Identifying a crystal with a prescribed maximum zone-centre phonon frequency without LO shift among crystals of space group Imm2

The question considered here is which of 14 crystals of space group Imm2 reaches a maximum zone-centre phonon frequency without LO shift of 676.12 cm⁻¹ to within 20.00 cm⁻¹. Calculations in MACE 0.3.16 with MACE-MPA-0 address it, candidate by candidate. Previous calculations have established the mean nearest-neighbour distance of each candidate. The table below presents these values.

| candidate | mean nearest-neighbour distance (Å) |
|---|---|
| Mg2Cd2SiGeO8 | 1.8675 |
| Co2NiCu2 | 2.4679 |
| FeNiPt | 2.5971 |
| Al2GaAsP2 | 2.3925 |
| VNiPt | 2.6117 |
| ZnCdNiO3 | 2.0411 |
| Fe3CoNi3 | 2.4925 |
| Rb2La2Sb2O | 2.8334 |
| CdSn2TeSe2 | 2.9444 |
| SrAl2PbO6 | 2.0042 |
| Sc4GaIn2N7 | 2.2214 |
| Ga2InAs3 | 2.5198 |
| Mg2Zn2CdO5 | 2.0207 |
| AlGa2In2N5 | 1.9807 |

The choice of candidates draws on earlier results for crystals of space group Imm2, which indicate that a larger mean nearest-neighbour distance mostly goes together with a lower maximum zone-centre phonon frequency without LO shift. The search begins with Al2GaAsP2, for which the calculation gives 415.38 cm⁻¹. Since the result falls short of the target, the next candidate is chosen with a smaller mean nearest-neighbour distance. This is AlGa2In2N5, with a mean nearest-neighbour distance of 1.9807 Å, and its calculation yields 686.66 cm⁻¹. This crystal is therefore the one that was sought, and the search ends after two runs.